# Selecting crystals that contain scandium by their band gap: a worked example

Which of 11 crystals that contain scandium has a band gap of 1.899 eV, within 0.100 eV? The band gap is calculated for one candidate at a time with revTPSS in VASP 6.6.1.

Each candidate's mean nearest-neighbour distance is known from earlier calculations. The values are:

```
candidate                  mean nearest-neighbour distance (Å)
Sc3GaN4 (P-43m)                                         2.0469
Sc3Ga3WO12 (R3)                                         1.9402
ScAlN2 (P-4m2)                                          1.9765
ScBi (rock salt)                                        2.9865
ScInO3 (cubic perovskite)                               2.1871
ScNbO4 (P-4m2)                                          2.0242
Sc3InN (Pm-3m)                                          2.4078
Sc2CdS4 (spinel)                                        2.5471
LaScB2S6 (R-3)                                          2.0064
ScBiO3 (R-3c)                                           2.1456
ScAlGa2O6 (R3)                                          1.9341
```

Earlier results for crystals that contain scandium show that those with a larger mean nearest-neighbour distance mostly have a smaller band gap. This rule guides the choice of the next candidate.

The first calculation is for Sc3Ga3WO12 and gives 3.265 eV. The value exceeds the target, so a crystal with a larger mean nearest-neighbour distance comes next. For ScInO3, with 2.1871 Å, the result is 0.000 eV. Linear estimate from the last two results: mean nearest-neighbour distance about 2.0435 Å. The nearest remaining candidate, Sc3GaN4 at 2.0469 Å, gives 1.927 eV. No further crystals need to be checked, because this result is within the tolerance. This crystal is the one that was looked for.